Calculations with PBEsol in VASP determine the share of Os replaced by Fe that brings the reflectance at 589 nm of In3Os (P4_2/mnm) to 46.3 % within 0.4 %. Of all settings, only 0, 25, 50 and 100 % can be used for runs.

Run 1 at 50 %: 50.6 %. Too high. One run does not show which way to go, so a second run at 100 %: 53.8 %. That step moved away from the target. At 25 %, on the other side, the result is 48.6 %. The step helped but not enough. Continuing to 0 % gives 46.5 %. The search is complete after four runs, as this result lies within tolerance.

The runs described above, in order:

```
share replaced (%),reflectance at 589 nm (%)
50,50.6
100,53.8
25,48.6
0,46.5
```